I wanted to find the biaxial strain in the (111) plane at which ZrNi5 (F-43m) has a density of 8.636 g/cm³, give or take 0.010 g/cm³, and used PET-OMat-S in UPET to get there. For this I'm restricted to runs at -2.4, -1.6, -0.8 and 0 %.

I started at 0 % and got 8.552 g/cm³.

The current value is too low. I went to -0.8 % because stretching a crystal usually lowers its density, and that run returned 8.634 g/cm³. That is within the tolerance, so I stopped there.